**Which biaxial strain in the (0001) plane brings the mean nearest-neighbour distance of C (P6_3/mmc) to a set value**

The question is which biaxial strain in the (0001) plane gives C (P6_3/mmc) a mean nearest-neighbour distance of 1.405 Å, to within 0.003 Å, and it is answered by rev-vdW-DF2 calculations in Quantum ESPRESSO 7.5. Here the available settings are -1.2, 0, +1.2 and +2.4 %, and results exist for no others.

We begin at 0 % and obtain 1.423 Å. The result up to now is too high. It is known that stretching a crystal usually moves its atoms apart, so the setting should be changed in that sense, and we therefore try −1.2 %, obtaining 1.406 Å. This is within the tolerance, so the search ends here after two runs.